A search among crystals that contain gallium for a given band gap

This search looks among 12 crystals that contain gallium for one with a band gap of 2.26 eV, within 0.09 eV. Candidates are calculated one by one with MVS in VASP. The crystal structures were relaxed beforehand with another method, r2SCAN.

The following table lists the candidates with their mean atomic mass, known beforehand.

| candidate | mean atomic mass (u) |
|---|---|
| ScGaAg2S4 (I-42m) | 57.33 |
| NaGaS2 (I-42d) | 39.21 |
| AgGaS2 (I-42d) | 60.43 |
| Al2Ga2SbP3 (Amm2) | 51.01 |
| Ga2CuSbS2 (I-4m2) | 64.81 |
| Al2GaIn2Sb5 (R3m) | 96.21 |
| GaCu2BS4 (I-42m) | 41.98 |
| GaCuO2 (R-3m) | 41.32 |
| Ga2CoNi (P4/mmm) | 64.27 |
| GaFe3 (Cu3Au type) | 59.31 |
| GaAlP2 (Pmn2_1) | 39.66 |
| Al2Ga2SbAs3 (Amm2) | 67.49 |

Among crystals that contain gallium, a higher mean atomic mass mostly goes with a smaller band gap. This follows from earlier results and guides the search.

For Ga2CuSbS2, the first candidate, the calculated band gap is 0.25 eV. Since the value is too low, we move to a lower mean atomic mass. The candidate is GaAlP2 (39.66 u), which gives 2.21 eV. The result is close enough to the target of 2.26 eV. This crystal is the answer, found after two runs.